Among films that contain vanadium, a crystal with the right surface energy

Which of 14 films that contain vanadium has a surface energy of 2.470 J/m², within 0.100 J/m²? To find out, the surface energy is calculated with r2SCAN in VASP, one candidate at a time.

The table below gathers the mean nearest-neighbour distance of each candidate, taken from earlier calculations.

| candidate | crystal structure | film | mean nearest-neighbour distance (Å) |
|---|---|---|---|
| V2AsC(11-20) | P6_3/mmc | 6.1 Å | 2.1121 |
| V2CdO6(010) | C2/m | 7.2 Å | 1.7445 |
| TaVO5(010) | P2_1/m | 9.3 Å | 1.7866 |
| V2RuMo(110) | Heusler | 6.4 Å | 2.5505 |
| NbVCO(11-20) | R3m | 7.6 Å | 1.9883 |
| HfVSi(100) | P4/nmm | 3.6 Å | 2.5227 |
| VO2(100) | P4_2/mnm | 6.8 Å | 1.8319 |
| MgV2O6(010) | C2/m | 5.2 Å | 1.7216 |
| VWSi4(010) | Cmmm | 7.8 Å | 2.4906 |
| Ti4VN5(001) | Immm | 14.8 Å | 2.0580 |
| NbVC(11-20) | P3m1 | 4.5 Å | 2.0182 |
| VWGe4(110) | C2/m | 12.2 Å | 2.6206 |
| LaVO4(110) | I4_1/amd | 5.3 Å | 1.8249 |
| NbVBi2O8(100) | I-4m2 | 3.7 Å | 1.8551 |

Past results for films that contain vanadium suggest that a larger mean nearest-neighbour distance mostly comes with a higher surface energy. The search leans on that tendency when picking candidates.

To start with, Ti4VN5(001) is calculated and gives 2.940 J/m².

That is too high, so the next candidate should have a smaller mean nearest-neighbour distance: NbVCO(11-20), with 1.9883 Å. It gives 2.534 J/m².

With that, the target of 2.470 J/m² is met within the tolerance, and the search has found its crystal after two runs.